Which of these 14 crystals of 5 elements has a formation energy of -1.736 eV/atom, within 0.100 eV/atom? We calculate the formation energy with r2SCAN in the unnamed code, one candidate at a time.

The following table gives the volume per atom for each candidate, as obtained in earlier calculations.

```
candidate      structure  volume per atom (Å³)
BaCaRuBO6          F-43m                  10.6
ScGeBiTe2S2         Imm2                  28.4
Si4Ge3SnPb3C5         Pm                  18.0
NaSrLaTeO6         F-43m                  13.1
Ba2Fe2H2Se2O      I4/mmm                  19.0
LiNb2AgN3F3           C2                  12.8
LaScAlGaO6            R3                  10.9
KLiTaNbO6             R3                  12.4
ZnCuAgSnS4           I-4                  21.3
YScAlGaN4             Pm                  13.3
In2Ag2IBr2Cl        P4mm                  35.3
Al2GaInBAs5          R3m                  22.1
Cd3Ni2AgPtSn3         Pm                  19.2
CoNiPdRuSi8          R3m                  14.0
```

The search is guided by a trend seen in earlier results for crystals of 5 elements, where a larger volume per atom mostly goes with a higher formation energy.

The search starts at Al2GaInBAs5, and the formation energy we obtain is -0.270 eV/atom.

That is too high, so we turn to a crystal with a smaller volume per atom: KLiTaNbO6, with 12.4 Å³. It gives -2.800 eV/atom.

From the last two results, a straight line suggests a volume per atom of roughly 16.5 Å³. Among the candidates still open, Si4Ge3SnPb3C5 is closest with 18.0 Å³. It gives 0.614 eV/atom.

A linear estimate from the last two results points to a volume per atom near 14.1 Å³. The closest remaining candidate is CoNiPdRuSi8 (14.0 Å³), which gives -0.324 eV/atom.

The result is above the target, so the next candidate should have a smaller volume per atom. We take LiNb2AgN3F3, whose volume per atom is 12.8 Å³, and get -1.735 eV/atom.

This crystal is the one we were looking for, since its result lies within the tolerance of the target.